For Sr2CaMgCu4Sb4 (C2/m), we search for the biaxial strain in the (001) plane that brings the volume per atom to 23.14 Å³. A result within 0.03 Å³ counts as a match. The method is PET-OMAD-S, and the program is UPET 0.3.1. Only the following settings are possible for the runs: -1, -0.5, 0, +0.5 and +1 %.

At 0 %, the first run gives 22.78 Å³. It is known that stretching a crystal usually gives it more volume. The current value is too low, so the next setting was +1 %. This run gave 23.13 Å³. This is within the tolerance, and the search is finished.